## The strain along [110] under uniaxial stress at which SiO2 (rutile) reaches a given maximum zone-centre phonon frequency without LO shift

The runs below search for the strain along [110] under uniaxial stress that gives SiO2 (rutile) a maximum zone-centre phonon frequency without LO shift of 912.6 cm⁻¹, allowing 2.0 cm⁻¹ either way. They were done with PBEsol in the unnamed plane-wave code. Within this data set, results can only be looked up at -1.2, 0, +1.2 and +2.4 %.

The first setting tried is −1.2 %, and the result is 939.7 cm⁻¹.

The search started at one end of the available settings. That first value is too high, so the remaining candidates all lie on one side, and 0 % comes next. Its result is 924.6 cm⁻¹.

From a straight line through the last two points, the target lies at about +1.0 %. The run at +1.2 %, which is closest to that, gives 913.5 cm⁻¹.

This is within the tolerance, and the search ends after three runs.